### Target density of CdSiP2 (I-42d): search over the biaxial strain in the (001) plane

We search for the biaxial strain in the (001) plane that gives CdSiP2 (I-42d) a density of 4.061 g/cm³ within 0.005 g/cm³. The density is calculated with PBEsol in VASP. Only the settings -1.5, -0.75, 0, +0.75 and +1.5 % are available for calculation.

A first calculation at 0 % gives 4.012 g/cm³. The search has so far given a value that is too low. We used the fact that stretching a crystal usually lowers its density to choose the next setting. That setting is −0.75 %. The result is 4.036 g/cm³.

The last two runs, joined by a straight line, point to about −1.53 %. The closest available setting, −1.5 %, gives 4.061 g/cm³. This is within the tolerance. The search is complete.